Of 13 crystals with the rock-salt structure, one is sought whose elastic constant C12 comes to 140 GPa, within 5 GPa. Each candidate is calculated in turn with r2SCAN in GPAW 26.7.0.

The following table lists the volume per atom for every candidate, taken from earlier calculations.

| candidate | volume per atom (Å³) |
|---|---|
| PbTe | 34.7 |
| ScBi | 27.2 |
| ZnS | 16.2 |
| SrTe | 37.6 |
| CdTe | 27.9 |
| PbS | 26.6 |
| PtSe | 18.1 |
| CoH | 6.3 |
| RbF | 22.4 |
| InN | 12.6 |
| KI | 44.2 |
| TaC | 11.1 |
| PbSe | 29.4 |

The search is guided by a trend seen in earlier results for crystals with the rock-salt structure: where the volume per atom is larger, the elastic constant C12 is mostly lower. The search starts with PbTe, which gives 6 GPa. This is too low, so the next candidate has a smaller volume per atom: CoH, at 6.3 Å³. It gives 140 GPa. Its result meets the target of 140 GPa within the tolerance, and the search among the crystals ends.